At which biaxial strain in the (0001) plane does the strain normal to the plane of Zn2SeS (P3m1) come to -0.980 %, within 0.090 %? Calculations with LDA in VASP answer this. Only the settings -1.5, -0.75, +0.75 and +1.5 % can be used for the calculations.

Starting at -0.75 %, the calculation gives 0.482 %. With the result too high, the choice of the next setting follows from the fact that a crystal that is stretched in a plane usually gets thinner across it. Running +1.5 % gives -0.921 %. With this result inside the tolerance, the search for -0.980 % is complete after two runs.